**Tuning the minimum direct gap of ZrTiPtS6 (single layer) by biaxial strain in its plane**

This search seeks the biaxial strain in its plane for which ZrTiPtS6 (single layer) has a minimum direct gap of 1.241 eV, with a tolerance of 0.005 eV. Each run is a WC calculation performed in FLEUR MaX-R8.1. The crystal structures used in these calculations had previously been relaxed with r2SCAN. Within this study, a crystal can be evaluated at 0, +0.75, +1.5 and +3 % only.

A first calculation is made at 0 % and returns 1.213 eV. The first run used the extreme setting, and the value it gave is too low. Only settings on one side of the range remain, so +1.5 % is tried next. It gives 1.264 eV. Drawing a straight line through the two most recent points, one expects the target at roughly +0.82 %. The run at +0.75 %, the nearest available setting, gives 1.240 eV. This is within the tolerance around the target, and no further runs are needed. The search required three runs in total.